Adjustment of pressure to obtain a prescribed band gap for SeBr (Aea2)

For SeBr (Aea2), the pressure is varied until the band gap comes within 0.007 eV of 0.260 eV, with each setting calculated in GPAW with local orbitals at the LDA level. The crystal structures used here had been relaxed beforehand with rev-vdW-DF2. Runs are possible at the following settings only: 0, 2, 4, 6 and 8 GPa.

Starting at 6 GPa, the first result is 0.273 eV. Because a single run gives no indication of how the setting should be changed to lower the value, a second run is performed at 4 GPa. The result is 0.646 eV. The direction of the last step was incorrect. A run in the opposite direction, at 8 GPa, gives 0.256 eV. This is within the tolerance around the target of 0.260 eV, and the search is ended after three runs. An exact value of 0.260 eV is expected at roughly 7.53 GPa, as estimated by interpolation between runs.